At what share of Be replaced by Zn does the lattice parameter c of Be4CdAu3 (R3) come to 8.6458 Å, within 0.0080 Å? This is answered by calculations with r2SCAN, carried out in VASP 6.6.1. Within this data set, results can only be looked up at 0, 6.25, 12.5 and 25 %.

The first run, at 0 %, gives 8.4827 Å.
The first run used a setting at one end of the available range, and its value came out too low. Only settings on one side of it remain, so the next run uses 12.5 %. It gives 8.6488 Å.
That lies close enough to the target of 8.6458 Å, so no further runs are needed.